The maximum zone-centre phonon frequency without LO shift of P (Cmce) should come to 465.46 cm⁻¹, within 0.60 cm⁻¹. Runs with PBE+D3(BJ) in GPAW 26.7.0 search for the biaxial strain in the (010) plane that gives it. We can run at -0.5, 0, +0.5 and +1 % only.

The first run, at +1 %, gives 453.96 cm⁻¹. The opening run took the outermost setting and fell short of the target. This leaves a single direction open. Moving to 0 % gives 461.75 cm⁻¹. A straight line through the two latest runs hits the target at about −0.48 %. At −0.5 %, the nearest available setting, the result is 465.63 cm⁻¹. The result is within tolerance, which ends the search after three runs.